## Setting the pressure to hit a target volume per atom for Pt2SiGe (Pm)

The volume per atom of Pt2SiGe (Pm) should come to 15.21 Å³, within 0.02 Å³. I searched for the pressure that does this, using PBEsol in the unnamed plane-wave code. The calculations can only be done at 0, 2, 4 and 6 GPa, so those are the values to pick from.

I began with a run at 0 GPa. It came out at 15.54 Å³. The value is too high. From physics, pressure lowers the volume per atom. So the next run uses 2 GPa. The result is 15.37 Å³. From the last two runs, a linear estimate gives roughly 3.9 GPa. So I ran 4 GPa, the nearest setting. That gave 15.22 Å³. This lies within the tolerance of the target. The search took three runs.